## The shear modulus of GaAlN2 (P3m1) as a function of share of Al replaced by In

The goal is a shear modulus of 109 GPa for GaAlN2 (P3m1), with a tolerance of 2 GPa. We vary the share of Al replaced by In and calculate each case with r2SCAN in the unnamed code. Not every setting can be computed. The runs are limited to 0, 33.3, 66.7 and 100 %.

We start at 66.7 %. The result is 91 GPa. This falls short of the target. A single run cannot tell us which way to move, so we add a run at 100 %. It gives 75 GPa. The last two runs define a straight line. It meets the target at about 29 %, so we take the nearest setting, 33.3 %. The result is 108 GPa. We are now within the tolerance, and the search is complete.